# Which of the crystals of space group P3m1 has the minimum direct gap we want

Which of 14 crystals of space group P3m1 has a minimum direct gap of 1.254 eV, within 0.080 eV? To find out, we run r2SCAN calculations in the unnamed code, one candidate per run.

The table below lists the volume per atom of each candidate, known from earlier calculations.

| candidate | volume per atom (Å³) |
|---|---|
| Zn5CdO6 | 12.466 |
| AlGa2As2P | 21.965 |
| Zn5CdTe5S | 28.081 |
| Al2GaB3N6 | 8.329 |
| MgGePN | 16.787 |
| AlSb2AsP2 | 30.302 |
| ZnCd5Te4Se2 | 31.945 |
| Mg2Zn2TeS3 | 23.394 |
| Al6Sb3As2P | 25.644 |
| Ga3As2P | 21.886 |
| MgZn7O8 | 11.809 |
| Si4GeSn | 22.799 |
| MgZn2Sn3O6 | 16.353 |
| AlGa5Sb6 | 28.927 |

Because earlier results for crystals of space group P3m1 show a larger volume per atom mostly paired with a smaller minimum direct gap, the volume per atom guides which candidate to try.

Our first calculation is for Si4GeSn, which comes to 0.544 eV.

The result lies below the target. The next candidate therefore has a smaller volume per atom, namely MgGePN at 16.787 Å³, and gives 2.435 eV.

If the change between the last two results were linear, the target would sit at a volume per atom of about 20.542 Å³. Among those left, Ga3As2P is closest at 21.886 Å³. It gives 1.302 eV.

So the search is over, since this crystal is the one being looked for.